# Target band gap of GaAlAs2 (P3m1) and the corresponding pressure

A band gap of 0.908 eV, within 0.010 eV, was sought for GaAlAs2 (P3m1) by varying the pressure. All runs were performed with PBE+D4 in CP2K. The geometries were taken from an earlier relaxation with PBE. Only the values 0, 0.5, 1, 1.5 and 2 GPa can be sampled in the calculations.

At 0 GPa, the first calculation yielded 0.722 eV. Since the first run, at the outermost setting, gave too low a value, only one direction was left open. Accordingly, 0.5 GPa was examined next, and 0.772 eV was obtained.

A straight line through the last two runs reaches the target at about 1.86 GPa. The nearest available setting, 2 GPa, gave 0.912 eV. The target of 0.908 eV was thus met within the tolerance, and no further runs were made.